# Band gap among crystals of 5 elements

Here the candidates are 9 crystals of 5 elements, and the target is a band gap of 0.77 eV within 0.05 eV. We compute it with revTPSS in VASP for one crystal at a time. The crystal structures had been relaxed with LDA before these calculations.

Below is the mean atomic mass of each candidate, known before the search starts.

| candidate | structure | mean atomic mass (u) |
|---|---|---|
| BaSrCuBrO2 | R3m | 67 |
| TaNbW2CN3 | P4mm | 87 |
| Cr2Ag6BrClO8 | P4mm | 55 |
| MgZnCd4Se3S3 | Pm | 73 |
| Cs2TiI2BrCl3 | Cm | 84 |
| Cs2Ge2IBr3Cl2 | P1 | 85 |
| Ta2NbW5C2N6 | I4mm | 93 |
| Ta2Nb5WC2N6 | I4mm | 70 |
| Cr2Au6BrClO8 | P4mm | 85 |

Among crystals of 5 elements, a higher mean atomic mass has so far mostly gone with a smaller band gap. This guides the choice of the next candidate.

1. For Cs2Ge2IBr3Cl2, the first crystal we calculate, the band gap is 0.19 eV.
2. As the value falls short of the target, the next candidate is chosen with a lower mean atomic mass. This is MgZnCd4Se3S3 (73 u), which yields 1.35 eV.
3. The value exceeds the target, so Cs2TiI2BrCl3, with a higher mean atomic mass of 84 u, comes next and gives 0.74 eV.

The search ends here, since this is the crystal we wanted.